Determination of the biaxial strain in the (0001) plane that yields a prescribed strain normal to the plane in HfMn6Sn6 (P6/mmm)

The biaxial strain in the (0001) plane at which the strain normal to the plane of HfMn6Sn6 (P6/mmm) reaches 0.6 %, within 0.1 %, is sought here by calculations with PBE in VASP. The settings considered here are restricted to -1.5, -0.75, +0.75 and +1.5 %.

An initial run is made at +1.5 % and results in -0.6 %. It is known that a crystal that is stretched in a plane usually gets thinner across it. With the current value too low, the calculation was therefore repeated at -0.75 %, which yielded 0.3 %.

From a straight line through the two most recent results, the target is expected at about -1.50 %. The run is made at -1.5 %, the nearest available setting, and gives 0.6 %. With this value, the target of 0.6 % is met within the tolerance, so the search was ended after three runs.